# Screening crystals that contain aluminium for a given effective hole mass

Candidates: 16 crystals that contain aluminium. Wanted: an effective hole mass of 0.497 mₑ, allowing 0.070 mₑ. Each is calculated in turn with PBE in CP2K. All crystal structures had first been relaxed with PBEsol.

From previous calculations, the band gap of each candidate is as follows.

```
candidate,band gap (eV)
Al4InSb2As3 (R3m),0.5
Y2AlGa3In2O12 (R3),2.7
ScAl2GaO6 (I-42m),2.3
Al2Se3 (R-3c),1.2
ScAlInN3 (Imm2),1.9
AlBO3 (R-3c),5.9
Al5Ga2As7 (C2),1.5
Sc2Al5InO12 (R3),4.3
Al5As4P (R3m),1.4
Al2InAs3 (Cm),1.1
YScAl2O6 (P2_1/c),3.3
YSc3Al2N6 (Cm),2.1
AlGa5As3P3 (Pmm2),1.3
AlInO3 (R-3c),2.2
Sc4Al3N7 (Immm),0.5
Al2Ga3InN6 (P3m1),1.1
```

Within crystals that contain aluminium, earlier results suggest that a larger band gap mostly means a larger effective hole mass. Candidates picked with that in mind.

1. Started with AlGa5As3P3. Its effective hole mass comes out at 0.175 mₑ.
2. Going to a larger band gap because the value is too low: ScAlInN3, band gap 1.9 eV, result 0.521 mₑ.

This crystal meets the target of 0.497 mₑ. Search ended after two runs.